Using VASP with PBE, the Young's modulus was computed candidate by candidate to find which of 12 crystals that contain germanium comes to 93 GPa within 10 GPa. Each candidate's volume per atom has been obtained in earlier calculations. The values are summarised in the following table.

```
candidate             volume per atom (Å³)
HfGeO4 (Cmmm)                         11.3
Al3Ru4Ge (Im-3m)                      13.6
GeO2 (R32)                            19.4
SiGe3N4O2 (P1)                        13.7
Li3Ge (Fm-3m)                         15.2
Hf4SiGeSn2O16 (Pmmm)                  11.7
SiGe5N8 (F-43m)                        9.9
Ca2GeO4 (Pbam)                        12.2
Si2Ge (P-3m1)                         21.4
Si3Ge (R3m)                           21.2
Ge3Sn5 (P-43m)                        31.7
Si7GeC8 (P3m1)                        10.7
```

Among crystals that contain germanium, a larger volume per atom has mostly gone with a lower Young's modulus in earlier results, and the choice of candidates follows this trend.

First in line is HfGeO4, yielding 281 GPa. The value lies above the target. The search therefore moves to Si3Ge, whose volume per atom of 21.2 Å³ is larger, and obtains 144 GPa. As the value is above the target, Si2Ge is chosen next for its larger volume per atom of 21.4 Å³, and it gives 140 GPa. Too high. A crystal with a larger volume per atom is chosen, Ge3Sn5 (31.7 Å³), and gives 64 GPa. At the end of the search, no candidate matched. The results so far, combined with the rule that guided the selection, narrow the expected volume per atom to values between 21.4 Å³ and 31.7 Å³. No candidate left untried falls within these bounds. The closest result, 64 GPa, was obtained for Ge3Sn5 over four runs in total.